The aim is a density of 4.4 g/cm³, within 0.2 g/cm³, among 12 crystals that contain carbon. Each candidate gets its own PET-MAD-S 1.6+D3(BJ) calculation in UPET 0.3.1. Candidates and their known mean atomic mass:

| candidate | mean atomic mass (u) |
|---|---|
| CO2 (P6_222) | 14.67 |
| SiC (P6_3mc) | 20.05 |
| Si3PbC4 (P3m1) | 42.44 |
| GeC (P6_3mc) | 42.32 |
| TeH4CN2 (P2_12_12) | 21.46 |
| Zr4As4C (I4/mmm) | 75.18 |
| H2C9S2N2Cl2 (P-1) | 16.07 |
| SnC (P6_3mc) | 65.36 |
| Si6SnC7 (R3m) | 26.52 |
| TiSiC2 (P6_3mc) | 24.99 |
| ZrSiC2 (P6_3mc) | 35.83 |
| CaC2 (C2/c) | 21.37 |

Guiding the choice: in earlier results for crystals that contain carbon, those with a higher mean atomic mass mostly had a higher density.

For TiSiC2, the first candidate, the calculated density is 3.6 g/cm³.

The result lies below the target, so the search moves to a higher mean atomic mass. ZrSiC2, at 35.83 u, gives 4.5 g/cm³.

Found it. This crystal meets the tolerance after two runs.